Which of 9 crystals that contain aluminium has a mean nearest-neighbour distance of 2.391 Å, within 0.030 Å? The mean nearest-neighbour distance is calculated with PBEsol in the unnamed plane-wave code, one candidate at a time.

The mean atomic mass of each candidate is already known:

| candidate | mean atomic mass (u) |
|---|---|
| LaYAl2O6 (I-42m) | 38 |
| Sc2AlBP4 (Cm) | 31 |
| Y2Al2InN5 (R3m) | 42 |
| AlInP2 (Pmc2_1) | 51 |
| Al2Ga4SbP5 (Pm) | 51 |
| NbAlO4 (Cmc2_1) | 31 |
| Al3GaTe4 (I-42m) | 83 |
| Ti2AlPt (P3m1) | 79 |
| Al5Cu (C2/m) | 33 |

Guide for the choice: in earlier results for crystals that contain aluminium, the mean nearest-neighbour distance was mostly larger where the mean atomic mass was higher. Sc2AlBP4 comes first and gives 2.212 Å. Below the target. Next is Y2Al2InN5, whose mean atomic mass is higher at 42 u, with a result of 2.235 Å. The result is below the target. We move to a higher mean atomic mass and take Al2Ga4SbP5 (51 u), which gives 2.376 Å. The crystal fits the target 2.391 Å. The search is finished.